Among 13 crystals of four elements, one with a transverse speed of sound of 2.359 km/s, within 0.100 km/s, was sought. Each candidate was calculated in turn with r2SCAN in the unnamed code.

The volume per atom of each candidate was known from earlier calculations and is listed below.

\begin{tabular}{lrr}
\hline
candidate & structure & volume per atom (Å³) \\
\hline
AlGaIn2Se6 & P-6m2 & 24.6 \\
MgZr4ZnO10 & Amm2 & 13.5 \\
Zr4Ni3PdSn4 & P-43m & 19.7 \\
CaSn2PbO6 & P4/mmm & 13.2 \\
Sc7Ga5Ge6O30 & P1 & 12.0 \\
Al3Ga2InN6 & P31m & 11.5 \\
BaMg2Hg3O6 & C2/m & 16.0 \\
Hf2NbCN2 & P-3m1 & 11.6 \\
Al2In2BiAs3 & Pm & 27.7 \\
RbSn2AsBr2 & P-6m2 & 32.4 \\
Sc2AlGaN4 & Cm & 10.2 \\
Ta2WCN2 & P3m1 & 10.7 \\
Li2NbVO6 & R-3 & 9.8 \\
\hline
\end{tabular}

Candidates were chosen using a trend seen in earlier results for crystals of four elements, where a larger volume per atom mostly came with a lower transverse speed of sound.

1. The search began with RbSn2AsBr2, whose transverse speed of sound came out as 1.594 km/s.
2. Being too low, this pointed to a crystal with a smaller volume per atom. The choice was Al2In2BiAs3, with 27.7 Å³, and it gave 2.422 km/s.

This crystal met the target of 2.359 km/s and was therefore the one sought.